The strain along [100] under uniaxial stress is sought at which the volume per atom of HfTiNi2Si4 (Pm) reaches 14.169 Å³, within 0.006 Å³. This is answered by calculations with MACE-MPA-0 in MACE 0.3.16. The runs are limited to -2, -1, 0, +1 and +2 %.

First, 0 % is tried. It gives 14.221 Å³. −1 % is chosen next. The reason is that the current value is too high and stretching a crystal usually gives it more volume. The run at −1 % gives 14.193 Å³. The last two runs are joined by a straight line. It meets the target at about −1.9 %. At −2 %, the nearest setting, 14.168 Å³ is found. The target of 14.169 Å³ is therefore reached within the tolerance. The search stops here.